Selecting from crystals of space group P-4m2 by effective electron mass

Given 8 crystals of space group P-4m2, we look for one whose effective electron mass equals 0.087 mₑ within 0.010 mₑ, calculating candidates one by one with r2SCAN in VASP. The table lists the minimum direct gap of every candidate, taken from earlier calculations.

```
candidate,minimum direct gap (eV)
Mg3CdO4,2.245
CdPbS2,1.691
GaBP2,0.996
In3AgP2Se2,0.425
Zn2TeS,1.420
GaBN2,3.942
GaBAs2,0.959
TiGeO4,2.757
```

Among crystals of space group P-4m2, a larger minimum direct gap mostly goes with a larger effective electron mass, according to earlier results. The search uses this rule.

A first calculation, for Mg3CdO4, yields an effective electron mass of 0.360 mₑ. This result is too high. A crystal with a smaller minimum direct gap is tried next. That is In3AgP2Se2, with a minimum direct gap of 0.425 eV. It gives 0.060 mₑ. From the last two results, a linear estimate gives a minimum direct gap of roughly 0.589 eV. Among the candidates left, GaBAs2 is nearest with 0.959 eV. The result is 0.250 mₑ. Result: no crystal found. The target was 0.087 mₑ, and by the guiding rule the minimum direct gap of a suitable crystal should lie between 0.425 eV and 0.959 eV. None of the candidates not yet tried has minimum direct gap in this interval. The nearest value obtained was 0.060 mₑ, for In3AgP2Se2.